Using r2SCAN in VASP, the mean nearest-neighbour distance is calculated for one candidate after another, in order to find which of 11 crystals of three elements reaches 2.53 Å within 0.03 Å. For each candidate, the already known mean atomic mass is listed below.

| candidate | structure | mean atomic mass (u) |
|---|---|---|
| AlSb2As3 | I-4m2 | 82.5 |
| MgCu4S5 | I-4 | 43.9 |
| TlAgSe2 | I-42d | 117.5 |
| TiPtSi2 | Pmmm | 74.8 |
| Ga8As5P3 | Amm2 | 64.1 |
| Sn4PbS5 | I4/mmm | 84.2 |
| La3Cd2Hg | P-3m1 | 140.4 |
| Sn6Te5Se | C2/m | 119.1 |
| TiNbCu6 | Pmm2 | 65.3 |
| TaNbO5 | I4mm | 50.6 |
| Cu2SnBi | P-6m2 | 113.7 |

The choice is guided by earlier results for crystals of three elements: where the mean atomic mass is higher, the mean nearest-neighbour distance is mostly larger as well. The first candidate is Cu2SnBi, whose mean nearest-neighbour distance comes out as 2.63 Å. As the value exceeds the target, the next candidate should have a lower mean atomic mass. This is AlSb2As3, at 82.5 u, which gives 2.61 Å. To lower the result, the search moves to a lower mean atomic mass: TiPtSi2, with 74.8 u, gives 2.59 Å. A straight line through the last two results puts the target at a mean atomic mass of about 51.7 u. Of the crystals left, TaNbO5 comes nearest, with 50.6 u. It gives 1.91 Å. The last two results suggest, by a linear estimate, a mean atomic mass of about 72.7 u. TiNbCu6 is closest among those left, at 65.3 u. It yields 2.52 Å. This crystal is therefore the one sought, and the search ends.